# Pressure required for a target lattice parameter c in CuWO4 (P-1)

Calculations with PET-OMat-S, carried out in UPET, were used to determine the pressure at which the lattice parameter c of CuWO4 (P-1) equals 6.0013 Å within 0.0100 Å. Results exist for the settings 0, 1.5, 3 and 6 GPa only. Intermediate settings were not computed.

A first calculation at 3 GPa gives 5.8788 Å. As pressure usually shortens the lattice parameters, and the value obtained so far was too low, the search continued with 1.5 GPa. The result was 5.9296 Å. A linear estimate from the last two results places the target near -0.6 GPa. The closest setting, 0 GPa, gives 5.9988 Å. The search therefore ends, having required three runs in total.